One at a time, 10 crystals of space group Immm are examined with MACE-MPA-0 in MACE 0.3.16 to find a crystal whose maximum zone-centre phonon frequency without LO shift comes to 579 cm⁻¹, within 20 cm⁻¹.

The candidates are listed below together with their mean atomic mass, which is known beforehand.

| candidate | mean atomic mass (u) |
|---|---|
| Pb3SeS2 | 127.45 |
| PtRh2 | 133.63 |
| Y2TaNbO8 | 48.30 |
| PdRh2 | 104.08 |
| Au8S | 178.65 |
| HgPb2Te3 | 166.30 |
| HgPb2Se3 | 141.98 |
| NiRh2 | 88.17 |
| CuPb2O3 | 87.66 |
| ZrTiGe2S8 | 45.07 |

Among crystals of space group Immm, previous calculations indicate that a higher mean atomic mass usually goes with a lower maximum zone-centre phonon frequency without LO shift. This trend informs which candidate to examine next. Calculated first, PtRh2 has a maximum zone-centre phonon frequency without LO shift of 174 cm⁻¹. The result falls short of the target, and the search turns to a lower mean atomic mass. The choice is Y2TaNbO8, at 48.30 u, which yields 758 cm⁻¹. Linear estimation gives a mean atomic mass of about 74.45 u for the target. Among the candidates left, CuPb2O3 lies nearest at 87.66 u, and its result is 462 cm⁻¹. No crystal emerged from this search. According to the results and the rule that steered it, the crystal in question ought to have a mean atomic mass of between 48.30 u and 87.66 u, but none of the candidates still untried lies there. The nearest value, 462 cm⁻¹, belonged to CuPb2O3.